This section looks for the biaxial strain in the (010) plane that brings the minimum direct gap of Na2CO3 (C2/m) to 4.50 eV within 0.01 eV. Each run is a revPBE calculation in Quantum ESPRESSO. We did not relax the structures with the same method. They had already been relaxed with r2SCAN. Runs can only be done at the following settings: -1, 0, +1 and +2 %.

Starting at 0 %, we obtain 4.59 eV. That is too high. One run does not tell us which way to go, so we make a second run at -1 %, which gives 4.68 eV.

From the last two runs, a linear estimate puts the target at roughly +1.0 %. We run at +1 %, as close as we can get, and obtain 4.50 eV. That is close enough to 4.50 eV, and the search ends after three runs.